## Searching crystals that contain manganese for a chosen formation energy

The task is to find, among 12 crystals that contain manganese, one with a formation energy of -0.4658 eV/atom, give or take 0.0600 eV/atom. Each candidate is calculated in turn with PBEsol in VASP. Earlier calculations already give the mean nearest-neighbour distance of each candidate. The table below lists them.

| candidate | mean nearest-neighbour distance (Å) |
|---|---|
| Mn2SiO4 (spinel) | 1.81 |
| Mn3CoNi8 (Pmmm) | 2.46 |
| MnNiSi (P6_3/mmc) | 2.34 |
| MnNiP (P-62m) | 2.23 |
| MnFeCo (I4mm) | 2.41 |
| Mn3Co2PtSb3 (P3m1) | 2.47 |
| MnCoNiPd (Pmmm) | 2.55 |
| Mn2InB2 (Cmmm) | 2.06 |
| Mn2SO3 (Pmc2_1) | 1.95 |
| MnAlFeNi (F-43m) | 2.45 |
| Mn3Zn (I4/mmm) | 2.54 |
| Mn12AlGa3 (Im-3m) | 2.53 |

Past calculations on crystals that contain manganese point to a trend. A larger mean nearest-neighbour distance mostly comes with a higher formation energy. This guides the choice of candidates.

The first candidate is Mn2SiO4. Its formation energy comes out at -1.9123 eV/atom. That is too low, so the next candidate should have a larger mean nearest-neighbour distance. The choice is MnFeCo, whose mean nearest-neighbour distance is 2.41 Å. It gives 0.0816 eV/atom. Following a straight line through the last two points leads to a mean nearest-neighbour distance of about 2.25 Å. Among the remaining crystals, MnNiP is closest, at 2.23 Å. It yields -0.6290 eV/atom. By a linear estimate, the target sits at a mean nearest-neighbour distance of about 2.27 Å. The best match left is MnNiSi, whose mean nearest-neighbour distance is 2.34 Å. The calculation gives -0.4887 eV/atom. It lies within the tolerance, so this is the crystal that was sought. The search took four runs.